The question here is which of 11 crystals that contain arsenic has a band gap of 1.1 eV, within 0.1 eV. The band gap is calculated with GLLB-SC in GPAW, one candidate at a time. These calculations start from structures previously relaxed with PBE. The candidates and their known mean atomic mass are these:

```
candidate,structure,mean atomic mass (u)
Ga2AsP,P-4m2,61
BaMg2As2,P-3m1,67
GaCuAsBr,I2_12_12_1,72
ZnSnAsP,I2_12_12_1,72
Al6SbAs5,P3m1,55
AlAs,zinc blende,51
TlAsF6,R-3,49
Al4AsP3,Amm2,34
B6As,R-3m,20
BaGa2As2,P2_1/c,85
Hg2As3I,C2/c,125
```

For crystals that contain arsenic, a higher mean atomic mass mostly goes with a smaller band gap, as earlier results show. We use this to choose among the candidates.

A first calculation for Ga2AsP yields a band gap of 1.5 eV. The value lies above the target, so the next candidate should have a higher mean atomic mass. We choose BaMg2As2 (67 u) and obtain 2.3 eV. Against expectation, BaMg2As2 moved away from the target, a reminder that the mean atomic mass is only a rough guide. Being above the target, this points to a higher mean atomic mass, so we try BaGa2As2 at 85 u. It yields 2.0 eV. The result is too high. Following the rule of thumb, we pick Hg2As3I, which has a higher mean atomic mass of 125 u, and obtain 1.2 eV. It matches the target of 1.1 eV, and the search stops with this crystal.